### Share of In replaced by Al needed for a given density of In4As3P (Pm)

The question is at which share of In replaced by Al the density of In4As3P (Pm) reaches 4.43 g/cm³, within 0.09 g/cm³. Calculations with MACE-MPA-0 in MACE answer it. Runs are available only at 0, 25, 50, 75 and 100 %.

At 100 %, the first run gives 3.31 g/cm³. The starting setting was the most extreme one available. Its value fell short of the target. Settings on the far side do not exist, so the search moved the other way. With 75 %, the value is 3.89 g/cm³. From a straight line through the last two runs, the target lies at about 52 %. At 50 %, the nearest setting, the result is 4.37 g/cm³. The search finished after three runs. The last result is within the tolerance.